At which biaxial strain in the (001) plane does the strain normal to the plane of Sr2HfMnO6 (P4/mmm) reach 1.102 %, within 0.100 %? Calculations with PET-OMat-S in UPET answer this. Calculations are available only at -2.4, -1.2, +1.2 and +2.4 %.

A first run at -1.2 % yields 0.530 %.

-2.4 % comes next and gives 1.097 %. It was chosen because the value so far is too low and a crystal that is stretched in a plane usually gets thinner across it.

That lies close enough to the target of 1.102 %, and the search stops here.